## Choosing the share of Hg replaced by Zn that gives HgCdSe2 (Pmn2_1) a wanted mean nearest-neighbour distance

The question is at which share of Hg replaced by Zn the mean nearest-neighbour distance of HgCdSe2 (Pmn2_1) reaches 2.49 Å, within 0.01 Å. Calculations with PET-MAD-S 1.6 in UPET 0.3.1 answer it. The available settings are limited to 0, 25, 50, 75 and 100 %.

We begin with a run at 50 %. This gives 2.55 Å. The result is above the target. A single run gives no direction. So a second run follows at 75 %, and it gives 2.53 Å. The last step went the right way but not far enough. The next run is at 100 %, further on. It gives 2.50 Å. This value is close enough to 2.49 Å. The search ends after three runs.